Question: at which biaxial strain in the (100) plane does the band gap of TiO2 (P4_2/mnm) reach 2.19 eV, within 0.01 eV? Calculations with LDA+U in Quantum ESPRESSO answer it. The calculations use structures relaxed beforehand with PBEsol. Runs are available only at -2.4, -1.2, 0, +1.2 and +2.4 %.

At 0 %, the first run gives 2.04 eV.

Too low. A second run at −2.4 % shows which way to go. It gives 2.19 eV.

This is within the tolerance. The search ends.